For Ag2Se (P2_12_12_1), the question is what biaxial strain in the (001) plane gives an in-plane stress of 1.059 GPa, within 0.090 GPa. Runs at different settings were calculated in VASP 6.6.1 with PBEsol. It should be kept in mind that runs are possible only at -1.5, -0.75, +0.75 and +1.5 %.

At +0.75 %, the first calculation gives 0.513 GPa. Because more stretching needs more tensile stress, and the value at this point is too low, it makes sense to move to +1.5 %. This run gave 1.095 GPa. The result is within the tolerance, so the search is complete after two runs.